To identify a crystal with a transverse speed of sound of 1.717 km/s (tolerance 0.100 km/s) among 11 crystals that contain lithium, MACE-MPA-0 calculations were run in MACE 0.3.16 for one candidate at a time. The mean atomic mass was already known for every candidate and is listed below.

| candidate | structure | mean atomic mass (u) |
|---|---|---|
| Li6BiSbO8 | P2 | 31.3 |
| LiPbIO | C2/m | 89.3 |
| LiGdAl3 | I4mm | 49.0 |
| Li16TaNbP8O | R3 | 24.0 |
| Li2Mg3Au | P-3m1 | 47.3 |
| LiMg2Zn | Heusler | 30.2 |
| Li2ZnO2 | P2_1/c | 22.3 |
| LiInO | P4/mmm | 45.9 |
| Li5TaS5 | C2/m | 34.2 |
| Li2TaAsO6 | P4/m | 36.6 |
| LiNbO3 | cubic perovskite | 29.6 |

Candidates were selected using the trend found earlier for crystals that contain lithium: a higher mean atomic mass mostly came with a lower transverse speed of sound. A first calculation for Li16TaNbP8O yielded a transverse speed of sound of 3.470 km/s. Since the value exceeded the target, the next candidate had a higher mean atomic mass. This was LiGdAl3 (49.0 u), which gave 2.946 km/s. The next candidate, LiPbIO, was chosen for its higher mean atomic mass of 89.3 u, because the previous value was too high. It gave 1.119 km/s. No further candidate was calculated. Taken together, the results and the search rule indicated mean atomic mass between 49.0 u and 89.3 u for the wanted crystal, yet no untried candidate had a value there. Of all the results, that of LiPbIO came closest, with 1.119 km/s.